At which biaxial strain in the (100) plane does the phonon-limited electron mobility at 300 K normal to the strained plane of Sc2TeS2 (Immm) come to 31.4 cm²/(V s), to within 0.5 cm²/(V s)? Calculations with r2SCAN in VASP 6.6.1 are used to find out. Mobilities combine HSE06 bands (VASP) with GGA electron–phonon couplings (Quantum ESPRESSO). Calculations are available only at the following settings: 0, +1.5, +3 and +4.5 %.

A first calculation at 0 % yields 41.2 cm²/(V s). Starting from an end setting gave a result that is too high. The search therefore proceeds in the one direction left open, to +1.5 %, where the result is 38.8 cm²/(V s). The last step went in the right direction but not far enough, so the next run is at +3 %. It gives 35.1 cm²/(V s). A straight line through the last two runs reaches the target at about +4.5 %. The nearest available setting is +4.5 %, which gives 31.2 cm²/(V s). This is within the tolerance, and the search ends.